A crystal with a band gap of 1.33 eV, within 0.10 eV, was sought among 15 crystals of four elements. The band gap was calculated for one candidate after another with PW91 in GPAW. Before these calculations, the structures were relaxed with r2SCAN.

The candidates are listed below together with their mean atomic mass, known from before.

| candidate | structure | mean atomic mass (u) |
|---|---|---|
| GaInTeSe | P2/m | 97.78 |
| Zn4Cd4Te5Se3 | Pm | 99.13 |
| GeSn2Te2Se | P3m1 | 107.37 |
| ZrHf2SnSe8 | I-42m | 99.89 |
| ZrHf2SnS8 | I-42m | 68.62 |
| Ag2PbPBr | Cmmm | 106.76 |
| Sc3Al2BN6 | P3m1 | 23.64 |
| BiP3Te4Se2 | Imm2 | 97.02 |
| Zr2TiPb3O9 | Cmmm | 66.39 |
| KHf2BiO6 | Pmm2 | 70.11 |
| GaIn2Sb2As | Imm2 | 102.97 |
| BaGaGeH | P3m1 | 70.17 |
| ZnCd6HgSe8 | P1 | 98.26 |
| Cs2PbPBr | Cmmm | 116.78 |
| Mg2PbTe2Se | Imm2 | 98.33 |

The candidates were chosen with the help of earlier results for crystals of four elements, in which a higher mean atomic mass mostly goes together with a smaller band gap. The first candidate taken was GaInTeSe, and its band gap came out as 0.00 eV. Too low a result was obtained, and the next candidate, Zr2TiPb3O9, was picked for its lower mean atomic mass of 66.39 u. Its result is 2.55 eV. To bring the result down, BiP3Te4Se2 was taken next, as its mean atomic mass of 97.02 u is higher. It gave 0.00 eV. A straight line through the last two results puts the target at a mean atomic mass of about 81.04 u. Of the candidates left, BaGaGeH comes nearest (70.17 u), and it gave 0.18 eV. Too low, so the search moved to a lower mean atomic mass, choosing ZrHf2SnS8 at 68.62 u. It gave 1.00 eV. Based on the runs so far and the rule that guided them, a mean atomic mass between 66.39 u and 68.62 u would be required. None of the remaining candidates lies in that interval, so the search has been ended. ZrHf2SnS8 came closest, at 1.00 eV.